The question addressed here is at which strain along [100] under uniaxial stress the density of Ta10Si3Ge3 (Fmm2) reaches 13.23 g/cm³, within 0.01 g/cm³. It is answered by PBE calculations in VASP. The set of settings at which runs are possible is limited to 0, +0.8, +1.6 and +2.4 %.

A first calculation at +0.8 % gives 13.28 g/cm³.

The current value is too high. It is known that stretching a crystal usually lowers its density. The search therefore moves to +1.6 %, which yields 13.23 g/cm³. Since this is within the tolerance, the search terminates here, having required two runs.